**Search among crystals of two elements for a given minimum direct gap**

Using PBE in FLEUR, candidates from 11 crystals of two elements are calculated one after another until one has a minimum direct gap of 4.8 eV, within 0.2 eV. The geometries come from an earlier relaxation with r2SCAN. The mean atomic mass of each candidate is already known:

```
candidate            mean atomic mass (u)
SnO2 (rutile)                          50
SiGe3 (P-4m2)                          61
TiO2 (fluorite)                        27
Li2O (antifluorite)                    10
Al2O3 (Cmcm)                           20
K3Sb (Fm-3m)                           60
BeF2 (fluorite)                        16
InP (zinc blende)                      73
CaBr2 (rutile)                         67
HfO2 (fluorite)                        70
CdS (wurtzite)                         72
```

Among crystals of two elements, a higher mean atomic mass has mostly gone with a smaller minimum direct gap in earlier results, and the choice follows this.

First: TiO2, with a minimum direct gap of 1.8 eV. Below the target. A lower mean atomic mass is tried with Li2O (10 u), which gives 5.5 eV. On a straight line through the last two points, the target lies near a mean atomic mass of 13 u. BeF2 (16 u) is nearest and yields 7.6 eV. Against the rule of thumb, BeF2 moved the result away from the target, so mean atomic mass alone does not decide. The search continues. With the value above the target, the search moved to Al2O3, a crystal with a higher mean atomic mass (20 u), which gives 4.7 eV. That matches the target of 4.8 eV, so this is the crystal sought. The search ends after four runs.